Which of 10 crystals of space group P2/m that contain platinum has a shear modulus of 71.59 GPa, within 1.00 GPa? I worked through them one at a time with SevenNet-l3i5 calculations in SevenNet. For each candidate, the formation energy is known from earlier calculations and is shown below.

| candidate | formation energy (eV/atom) |
|---|---|
| FeCo2Pt | −0.074 |
| Al7Ni5Pt2 | −0.747 |
| Al7Co5Pt2 | −0.738 |
| Co2CuPt | −0.011 |
| FeNiPt2 | −0.099 |
| Mn3Co2Pt5 | −0.255 |
| Ni2PtSi4Ge | −0.314 |
| Co4NiCu2Pt | 0.033 |
| CoNi2Pt | −0.002 |
| CoNiPt2 | −0.039 |

Earlier results for crystals of space group P2/m that contain platinum suggest that the shear modulus is mostly higher when the formation energy is higher. That guided my choice.

The first candidate is Al7Ni5Pt2, and its shear modulus comes out as 30.12 GPa. To bring the value up, Co2CuPt is chosen for its higher formation energy (−0.011 eV/atom). Result: 64.88 GPa. The value is too low, so Co4NiCu2Pt is tried next for its higher formation energy of 0.033 eV/atom. It gives 71.65 GPa. So this is the crystal I was looking for.